This report covers a search for the biaxial strain in the (111) plane that gives CdS (zinc blende) an in-plane stress of 1.518 GPa within 0.300 GPa, based on TPSS calculations in VASP 6.6.1. No settings other than -3, -1.5, +1.5 and +3 % can be run.

Run 1 at −1.5 %: −1.398 GPa.

Status: the value is too low. It is known that more stretching needs more tensile stress. Setting +1.5 % lies on the side this indicates, and its result is 1.364 GPa.

This is within tolerance of the target, and the search ends.